Searching among crystals with the zinc-blende structure for a wanted elastic constant C12

In this part I wanted to find out which of 10 crystals with the zinc-blende structure has an elastic constant C12 of 40.91 GPa, within 5.00 GPa. I calculated the elastic constant C12 for one candidate at a time with MACE-MPA-0 in MACE 0.3.16.

From earlier calculations, I already knew the mean nearest-neighbour distance of each candidate. These values are listed here:

| candidate | mean nearest-neighbour distance (Å) |
|---|---|
| BP | 1.961 |
| ZrC | 2.197 |
| InP | 2.589 |
| MgTe | 2.810 |
| BN | 1.574 |
| TiC | 2.040 |
| GaSb | 2.686 |
| AlP | 2.377 |
| GaP | 2.385 |
| AlN | 1.909 |

For crystals with the zinc-blende structure, earlier results suggest that the elastic constant C12 is mostly lower when the mean nearest-neighbour distance is larger. I used this rule to pick candidates. The first candidate I calculated was GaP, and its elastic constant C12 came out as 60.00 GPa. The value was too high. I therefore picked InP, with a larger mean nearest-neighbour distance of 2.589 Å, and got 56.73 GPa. To bring the result down, I went to GaSb, which has a larger mean nearest-neighbour distance (2.686 Å). Its result was 39.08 GPa. So this is the crystal I was searching for, and I stopped at this point.